Of 11 crystals of space group Pm-3m, we looked for one with a Young's modulus of 180.42 GPa to within 6.00 GPa, calculating the Young's modulus with CHGNet 0.3.0 in the chgnet package for one candidate at a time. Each candidate's volume per atom, taken from earlier calculations, is given in the table.

```
candidate  volume per atom (Å³)
Hf4CN3                    11.88
LaRh3B                    15.79
Mg3CdO4                   10.97
Pb4TeSe3                  31.27
Sr3BiN                    28.99
KNa3H4                    15.68
Sr3BiP                    38.31
Sr3BiAs                   39.56
Mg3CuO4                    9.59
Mg3NiO4                    9.52
HfRh3B                    14.07
```

For crystals of space group Pm-3m, a larger volume per atom had mostly come with a lower Young's modulus in earlier results, so the search followed that trend. We started with Mg3CdO4, which gave 129.46 GPa. Since the result was too low, we chose Mg3NiO4, with a smaller volume per atom of 9.52 Å³. It gave 177.53 GPa. This crystal was the one sought, which ended the search.